A screen of crystals that contain copper for a chosen c-axis Drude plasma energy

This search asks which of 8 crystals that contain copper reaches a c-axis Drude plasma energy of 8.8 eV, within 0.2 eV. The c-axis Drude plasma energy is computed for a single candidate at each step, with PBEsol in the unnamed code. For each candidate, the volume per atom is known from earlier calculations and appears below.

| candidate | volume per atom (Å³) |
|---|---|
| CuPd (R-3m) | 13.111 |
| Al4CuMo (I4/mmm) | 17.343 |
| AlCuPd2 (I4/mmm) | 13.403 |
| AlCuPt2 (I4/mmm) | 13.621 |
| Ti3Cu2Mo (P-3m1) | 14.373 |
| Al4CuW (I4/mmm) | 17.475 |
| InCu5 (P-62m) | 12.843 |
| Al3Cu2Rh (P4/mmm) | 13.004 |

Earlier results for crystals that contain copper show that those with a larger volume per atom mostly have a lower c-axis Drude plasma energy. We use this to guide the choice.

The first candidate is CuPd, with a c-axis Drude plasma energy of 5.9 eV.

Too low. We move to InCu5, whose volume per atom is smaller at 12.843 Å³, and get 8.8 eV.

This crystal is the one we were looking for, and the search stops here.